Calculations with HSE06@PBE in GPAW are used to find the biaxial strain in the (110) plane that brings the band gap of Ge3N4 (I-43d) to 3.24 eV, within 0.01 eV. The crystal structures were relaxed with PBE beforehand. Calculations are available only at the following settings: -2.25, -1.5, -0.75 and 0 %.

The run at -0.75 % comes first and gives 3.08 eV. Since the value is too low and its trend unknown, a second run is made at -2.25 %. It yields 3.23 eV. The value falls inside the tolerance around the target, 3.24 eV, and the search ends.